We have 12 sheets that contain indium. We want one whose band gap is 0.316 eV, give or take 0.070 eV. The band gap comes from PBE+D3(BJ) calculations in CP2K 2026.2, one crystal after another. Earlier calculations give the mean nearest-neighbour distance of each candidate:

| candidate | mean nearest-neighbour distance (Å) |
|---|---|
| In4TeS3 | 2.59 |
| GaIn3S4 | 2.47 |
| InSb3Se6 | 2.79 |
| In2Te3 | 2.94 |
| In4Te3S | 2.72 |
| InSb3Te6 | 3.00 |
| In8Te2Se5S | 2.67 |
| GaInSe2 | 2.58 |
| In4TeSe2S | 2.65 |
| In3Te4 | 2.95 |
| GaInTe2 | 2.71 |
| LiInCl4 | 2.52 |

Among sheets that contain indium, earlier results link mean nearest-neighbour distance and band gap: those with a larger mean nearest-neighbour distance mostly have a smaller band gap. This helps us pick. First candidate: LiInCl4. Result: 3.433 eV. Above the target. Next candidate: InSb3Te6, with a larger mean nearest-neighbour distance of 3.00 Å. Result: 0.277 eV. That matches the target. The search stops here.